Searching crystals that contain calcium for a target formation energy

Looking among 11 crystals that contain calcium for a formation energy of -0.48 eV/atom within 0.10 eV/atom. Formation energy is calculated for one candidate at a time, with PBEsol in Quantum ESPRESSO 7.5. Each candidate already has a calculated volume per atom, listed below.

| candidate | volume per atom (Å³) |
|---|---|
| Ca2ZrTiO6 (Pmm2) | 13.055 |
| CaAg2Pt3 (Cmmm) | 18.737 |
| Ca2TiPbO6 (Fm-3m) | 12.916 |
| CaLiY6 (P-6m2) | 30.752 |
| KCaHfNbO6 (F-43m) | 13.016 |
| CaCoSi2O6 (C2/c) | 10.882 |
| Ca3HfTiO7 (I4mm) | 12.897 |
| BaCa2Ti3O9 (Cmmm) | 11.761 |
| Ca3NF3 (Pm-3m) | 15.361 |
| KCaZrNbO6 (F-43m) | 13.201 |
| Ca2AlCd2As (P-6) | 23.044 |

Earlier results for crystals that contain calcium show that those with a larger volume per atom mostly have a higher formation energy. This guides the choice.

1. Ca3NF3 first: -2.89 eV/atom.
2. That is too low, so the next candidate has a larger volume per atom: Ca2AlCd2As, with 23.044 Å³. It gives -0.52 eV/atom.

This crystal meets the target of -0.48 eV/atom within tolerance. Search ends.